The mean nearest-neighbour distance of Ag3AsS4 (Pmn2_1) is to be brought to 2.2996 Å, within 0.0020 Å, by adjusting the thickness of a film with (100) faces. All runs use HSE06 in the unnamed plane-wave code. Results can be obtained at 3.9, 7.7, 11.6 and 15.5 Å. Intermediate or additional settings are not available.

A first calculation is made at 7.7 Å, with the result 2.2905 Å.

This is too low. As a single run does not show which direction to take, a second run is made at 11.6 Å. It gives 2.3000 Å.

This meets the target within the tolerance. The search concludes after two runs.